# Searching sheets that contain hafnium for a target ionisation energy

We look for a crystal among 11 sheets that contain hafnium whose ionisation energy is 7.132 eV, to within 0.030 eV. Candidates are calculated one by one with PBE0@PBE in GPAW. The crystal structures were relaxed beforehand with a different method, PBE+D3(BJ). For each candidate, the band gap from earlier calculations is as follows.

| candidate | form | band gap (eV) |
|---|---|---|
| ZrHf3S8 | single layer | 2.778 |
| ZrHfS4 | 2 layers | 2.647 |
| HfS3 | single layer | 2.719 |
| ZrHfSeS3 | 2 layers | 2.283 |
| ZrHf2Se4S2 | 2 layers | 1.931 |
| ZrHfSe2S2 | 2 layers | 1.991 |
| Zr3HfSe8 | single layer | 1.918 |
| ZrHf3Se4S4 | single layer | 2.211 |
| HfS2 | 5 layers | 2.564 |
| HfSeS | turned 180°, S over S | 2.132 |
| HfNCl | 2 layers | 4.028 |

Among sheets that contain hafnium, a larger band gap has mostly gone with a higher ionisation energy in earlier results. We use this to pick the next candidate.

Starting with Zr3HfSe8, we obtain 6.338 eV.

The value lies below the target. The next candidate, ZrHf3S8, has a larger band gap of 2.778 eV and yields 7.263 eV.

The last two results, joined by a straight line, suggest a band gap of about 2.656 eV. Among those left, ZrHfS4 (2.647 eV) is closest. The result is 7.224 eV.

A straight line through the two latest results meets the target at a band gap of about 2.338 eV, so the next candidate is ZrHfSeS3, at 2.283 eV. It yields 6.830 eV.

Drawing a straight line through the last two results, we expect the target near a band gap of 2.562 eV. HfS2, with 2.564 eV, is the nearest remaining candidate and gives 7.124 eV.

That matches the target of 7.132 eV, so this crystal is the one sought.